I am looking for a crystal among 15 crystals that contain sodium whose density is 3.33 g/cm³, within 0.20 g/cm³. Each candidate is calculated in turn with SevenNet-l3i5 in SevenNet.

Here is the mean atomic mass of each candidate, known beforehand.

```
candidate           structure  mean atomic mass (u)
Na4CaTe2Cl2            I4/mmm                  50.9
Na6CO                   P-6m2                  20.7
NaLiTiCoO4                 Cm                  25.1
Na2SeO4                  Fddd                  27.0
NaScRu2O6               I-42m                  36.6
Na3Sb                   Fm-3m                  47.7
NaBiTeO                P4/nmm                  93.9
Na3TaSb2O9              P-3m1                  42.5
NaLaHf2O6              P4/mmm                  61.5
NaLiS2               P6_3/mmc                  23.5
Na4H3F                 P4/mmm                  14.2
Na2CuF4                P2_1/c                  26.5
Na4I2O                 I4/mmm                  51.7
NaTaS3       cubic perovskite                  60.0
Na3As                P6_3/mmc                  36.0
```

Earlier results for crystals that contain sodium show that those with a higher mean atomic mass mostly have a higher density. This guides the choice of the next candidate.

1. First candidate: Na4CaTe2Cl2, with a density of 2.97 g/cm³.
2. Since the value is too low, a higher mean atomic mass is needed. Na4I2O has 51.7 u and gives 3.37 g/cm³.

The search is complete after two runs, since this crystal is the one that was looked for.